For TiNi2PtSi4 (Pm), the lattice parameter b should come to 3.0515 Å, within 0.0100 Å, and the task is to find the pressure that does this. Calculations are made with LDA in VASP 6.6.1. For reference, the settings that can be run are 0, 5, 10 and 15 GPa. Values in between cannot be computed directly.

Starting at 15 GPa, the calculation gives 2.8045 Å. So far the result is too low. It is known that pressure usually shortens the lattice parameters. That points to 5 GPa as the next setting, and it gives 2.9711 Å.

A straight line through the last two runs reaches the target at about 0.2 GPa. The nearest available setting is 0 GPa, which gives 3.0557 Å. With this result inside the tolerance, the search is complete after three runs.